The task is to find the pressure that brings the minimum direct gap of Li2TaNbO6 (R3) to 5.973 eV, within 0.003 eV. Each run is a calculation with HSE06@PBE in GPAW. All crystal structures had been optimized with PBE before the calculations. Only the settings 0, 2.5, 5, 7.5 and 10 GPa are available for the calculations.

The first run is at 0 GPa. It gives 6.047 eV.
The first setting lies at the end of the range. Its value is too high. So the search continues on the one side that is left, with 5 GPa. This gives 6.005 eV.
That step was in the right direction, but too short. The next run is at 10 GPa. It yields 5.965 eV.
The results at 5 GPa and 10 GPa bracket the target. The next run is at 7.5 GPa, between the two. This gives 5.982 eV.
Look at the neighbouring settings 7.5 GPa and 10 GPa. Their results bracket 5.973 eV. Both miss the tolerance. The best available choice is 10 GPa, at 5.965 eV. Interpolating linearly gives an estimate of about 8.8 GPa.